## The ionisation energy of films that contain phosphorus: a search for a given value

This search aimed to find, among 10 films that contain phosphorus, one whose ionisation energy came within 0.040 eV of 5.935 eV. Each candidate was calculated in turn with HSE06 using VASP. The crystal structures had been relaxed with PBE before these calculations were made. Values of the band gap for all candidates came from earlier calculations and are shown below.

| candidate | crystal structure | film | band gap (eV) |
|---|---|---|---|
| In2SbP(110) | – | 9 Å, P at the surface | 0.968 |
| K4BeAsP(11-20) | R3m | 14.2 Å | 0.950 |
| B2SbP(110) | – | 8 Å, P at the surface | 0.764 |
| AlGaSbP(11-20) | P3m1 | 8.3 Å | 1.852 |
| Al2AsP(11-20) | R3m | 17.9 Å | 1.687 |
| Al3PN2(110) | Cmc2_1 | 10.1 Å | 3.152 |
| AlInAsP(11-20) | R3m | 6.2 Å | 1.112 |
| AlInP2(11-20) | R3m | 8.1 Å | 2.177 |
| Al2PN(11-20) | R3m | 3.4 Å | 3.562 |
| B6P(0001) | R-3m | 7.9 Å | 2.240 |

In selecting candidates, I relied on the trend found earlier for films that contain phosphorus: those with a larger band gap mostly showed a higher ionisation energy.

The calculation for Al3PN2(110), the first candidate, gave 6.195 eV. Since the result was too high, the next candidate was chosen with a smaller band gap. This was B6P(0001) (2.240 eV), which gave 6.073 eV. A linear estimate from the last two results put the target near a band gap of 1.208 eV. The closest remaining candidate was AlInAsP(11-20) (1.112 eV), which gave 5.687 eV. A straight line through the last two results placed the target at a band gap of about 1.837 eV. Of the remaining candidates, AlGaSbP(11-20) came nearest, with 1.852 eV, and gave 5.459 eV. The calculation for AlGaSbP(11-20) did not follow the rule of thumb and led away from the target, so the band gap was not the only factor. Further candidates were then tried. Since the result was too low, the next candidate was chosen with a larger band gap. This was AlInP2(11-20) (2.177 eV), which gave 5.960 eV. This crystal met the target within the tolerance, which concluded the search after five runs.